## Selecting from crystals that contain lead by minimum direct gap

Which of 11 crystals that contain lead has a minimum direct gap of 0.6 eV, within 0.1 eV? The minimum direct gap is calculated for one candidate at a time with HISS in the unnamed code. With r2SCAN, the crystal structures had been relaxed prior to the calculations reported here. For each candidate, the table gives the known mean atomic mass.

| candidate | structure | mean atomic mass (u) |
|---|---|---|
| CdPb2Te2Se | I4/mmm | 143.5 |
| ZnPbSe2 | Pmn2_1 | 107.6 |
| Nb6PbO16 | Amm2 | 44.4 |
| MgPb2Te2Se | I4/mmm | 128.8 |
| ZnPb2Te2Se | I4/mmm | 135.7 |
| MgSnPb2Te4 | P2/m | 133.5 |
| MgCdPb2P4 | I-4 | 84.4 |
| CdPbP2 | I-42d | 95.4 |
| PbTe | NiAs type | 167.4 |
| NiPbO2 | Cmcm | 74.5 |
| ZnPbO3 | R-3 | 64.1 |

Guiding the choice is a trend seen in earlier results for crystals that contain lead: a higher mean atomic mass mostly goes with a smaller minimum direct gap. For Nb6PbO16, the first candidate, the result is 4.0 eV. The next candidate, PbTe, has a higher mean atomic mass (167.4 u), as the last result was too high. It gives 0.6 eV. That is close enough to 0.6 eV, so the search stops after two runs.